### Finding the strain along [001] under uniaxial stress that gives YRu2P2 (I4/mmm) a chosen density

Which strain along [001] under uniaxial stress gives YRu2P2 (I4/mmm) a density of 7.402 g/cm³, within 0.009 g/cm³? To find out, we calculate the density with PBE in the unnamed code at several settings. We can carry out runs at -2, -1, 0, +1 and +2 % and at no other settings.

The first run, at 0 %, gives 7.442 g/cm³. So far the value is too high. Physics gives a clear hint here: stretching a crystal usually lowers its density. Following that hint, we move to +1 % and obtain 7.397 g/cm³. The search is finished, since this value is close enough to 7.402 g/cm³. It took two runs.